### Tuning the volume per atom of Mg3Zn5O8 (Pm) by biaxial strain in the (001) plane

Target: volume per atom of Mg3Zn5O8 (Pm) equal to 12.94 Å³, within 0.01 Å³. The biaxial strain in the (001) plane needed is found from PBE calculations in VASP 6.6.1. Runs are possible only at the following settings: -1, 0, +1 and +2 %.

At -1 %, 12.77 Å³ is obtained. The value so far is too low. Since stretching a crystal usually gives it more volume, the next setting was taken on the side this indicates: 0 %, which gave 12.87 Å³. A straight line through the last two runs reaches the target at about +0.7 %. The nearest available setting, +1 %, gives 12.94 Å³. This meets the target: +1 %, with 12.94 Å³, after three runs.